## Which of the crystals of space group I-4m2 meets a set elastic constant C13

Which of 8 crystals of space group I-4m2 has an elastic constant C13 of 54 GPa, within 4 GPa? We calculate the elastic constant C13 one candidate at a time with SevenNet-0 in SevenNet 0.13.0.

Earlier calculations give the formation energy of each candidate, listed below.

| candidate | formation energy (eV/atom) |
|---|---|
| Hg3Se2S | -0.179 |
| SiGeSn2O8 | -1.836 |
| Sc2GeTe4 | -0.853 |
| Cd3Se2S | -0.632 |
| Ga5AsP4 | -0.409 |
| Zn3Se2S | -0.745 |
| HfSi2SnO8 | -2.665 |
| ScAl2N3 | -1.449 |

The choice is guided by earlier results for crystals of space group I-4m2: where the formation energy is higher, the elastic constant C13 is mostly lower.

The first candidate is SiGeSn2O8, with an elastic constant C13 of 130 GPa.

Above target, so we choose a higher formation energy. Zn3Se2S (-0.745 eV/atom) gives 52 GPa.

With this result, the crystal that was looked for is found after two runs.